**Screening of crystals that contain gallium by shear modulus**

A crystal with a shear modulus of 13 GPa (tolerance 1 GPa) is sought among 8 crystals that contain gallium. Each candidate is calculated in turn, using PET-OMAD-S in UPET.

Earlier calculations give the mean nearest-neighbour distance of all candidates. They are collected in the following table.

```
candidate,structure,mean nearest-neighbour distance (Å)
Sc3GaGe,Pm-3m,2.6834
Ga3InP4,I-42m,2.3783
AlGaBiAs,P3m1,2.5567
VGaFe2,Heusler,2.4443
GaInPt,half-Heusler,2.6733
GaAgTeSe,P3m1,2.7521
LuYGaN3,P3m1,2.2752
AlGa2P3,P3m1,2.3571
```

Earlier results for crystals that contain gallium show that those with a larger mean nearest-neighbour distance mostly have a lower shear modulus. This trend, which holds for crystals that contain gallium, was used to guide the choice.

GaInPt is calculated first: 22 GPa. Since the result is too high, GaAgTeSe follows, its mean nearest-neighbour distance being larger at 2.7521 Å. It gives 13 GPa. With this result the search ends, since this crystal is the one being looked for.